Screening crystals of space group Cm for a target effective electron mass

Among 11 crystals of space group Cm, one with an effective electron mass of 0.10 mₑ, within 0.01 mₑ, is sought. Calculations with PBEsol in GPAW are run one candidate at a time. Earlier calculations report the band gap for all candidates. The values are collected in the following table.

\begin{tabular}{lr}
\hline
candidate & band gap (eV) \\
\hline
Mg2Cd3Te3Se2 & 1.06 \\
Cd3TeSeS & 0.42 \\
GaAlN2 & 2.87 \\
Mg2Al3InO8 & 2.98 \\
Zn3Al3Sb2AsSe3 & 0.48 \\
Y3Al3In2N8 & 1.18 \\
Al3In2P4N & 0.62 \\
LiCu2Ag2Cl5 & 0.84 \\
Ga2AsP & 0.95 \\
Zn5HgTe5S & 0.47 \\
GeB12C2 & 2.20 \\
\hline
\end{tabular}

Among crystals of space group Cm, a larger band gap mostly goes with a larger effective electron mass. This follows from earlier results and guides the search.

We start with LiCu2Ag2Cl5, which gives 0.36 mₑ. The value exceeds the target. Cd3TeSeS, whose band gap is smaller at 0.42 eV, is calculated next. It gives 0.06 mₑ. A straight line through the last two points suggests a band gap of about 0.48 eV. The candidate left that comes nearest is Zn3Al3Sb2AsSe3, with 0.48 eV. It gives 0.10 mₑ. The value fits the target within the tolerance. The search ends after three runs.